## Finding the pressure that gives Nb3RuCN2 (I4mm) a chosen lattice parameter a

To find where the lattice parameter a of Nb3RuCN2 (I4mm) equals 4.40 Å within 0.01 Å, we vary the pressure and calculate each setting with SevenNet-0 in SevenNet 0.13.0. We compute this quantity only at 0, 2, 4 and 6 GPa.

We start at 2 GPa and obtain 4.38 Å. The value so far is too low. Since pressure usually shortens the lattice parameters, the next run uses 0 GPa, which gives 4.40 Å. This run satisfies the tolerance and completes the search.